## A target density among crystals that contain nitrogen

Among 11 crystals that contain nitrogen, I look for one with a density of 6.9 g/cm³, allowing 0.3 g/cm³ either way. Each candidate is calculated separately with optB88-vdW in VASP.

The table below gives the mean atomic mass of each candidate, which is known in advance.

\begin{tabular}{lrr}
\hline
candidate & structure & mean atomic mass (u) \\
\hline
TaMoN2 & P6\_3/mmc & 76.2 \\
In4PN3 & P-43m & 66.5 \\
ZrTiN2 & P4/mmm & 41.8 \\
GaB5P3N3 & P-6m2 & 21.6 \\
VMoN & I4\_1md & 53.6 \\
B2SbN & P-6m2 & 39.3 \\
YScGaN3 & P3m1 & 40.9 \\
WN & P6\_3/mmc & 98.9 \\
TiNbN2 & I4\_1/amd & 42.2 \\
HfMoN2 & P312 & 75.6 \\
Al2B2SbN3 & P-6m2 & 29.9 \\
\hline
\end{tabular}

For crystals that contain nitrogen, earlier results suggest that the density is mostly higher where the mean atomic mass is higher. I let this guide the search.

1. I begin the search with ZrTiN2 and obtain a density of 6.3 g/cm³.
2. The value falls short of the target, so I move to TiNbN2, whose mean atomic mass of 42.2 u is higher. The calculation gives 6.8 g/cm³.

That matches the target of 6.9 g/cm³, and I stop after two runs.